Here the biaxial strain in the (001) plane is varied until the mean nearest-neighbour distance of TaRuWMo (F-43m) comes to 2.724 Å, allowing 0.002 Å either way. Each run is a PBEsol calculation in GPAW. Only the following settings can be run: 0, +1, +2 and +3 %.

At 0 % the result is 2.717 Å.

The value so far is too low. Since stretching a crystal usually moves its atoms apart, the next setting to try is +2 %, which gives 2.739 Å.

Fitting a straight line to the last two runs gives roughly +0.6 %. Taking the nearest available setting, +1 %, the result is 2.728 Å.

The search ends without a match. Settings 0 % and +1 % are neighbours, and their results bracket 2.724 Å, yet both fall outside the tolerance. Of the two, +1 % comes closest at 2.728 Å. Interpolating linearly between them puts the target at roughly +0.6 %.

For reference, the table below lists every run from above in the order they were run.

| strain (%) | mean nearest-neighbour distance (Å) |
|---|---|
| 0 | 2.717 |
| 2 | 2.739 |
| 1 | 2.728 |